We want to know the biaxial strain in the (111) plane for which the band gap of Ge3N4 (I-43d) comes to 4.14 eV within 0.02 eV. Calculations with PBE0@PBE, carried out in GPAW, will tell us. Before these calculations, all structures were relaxed with a different method, PBEsol. Only -1.5, -0.75, 0, +0.75 and +1.5 % are available as settings for the runs, and any answer must be chosen from among them.

Our first run is at 0 %, and it comes out at 4.07 eV. That is below the target, but one point is not enough to know in which direction to move. A second run at -0.75 % gives 4.18 eV. No available setting meets the target of 4.14 eV. It lies between the results for the neighbouring settings -0.75 % and 0 %, yet both miss it by more than the tolerance allows. Of these, -0.75 % comes closest with 4.18 eV, while linear interpolation between them places the target at roughly -0.48 %.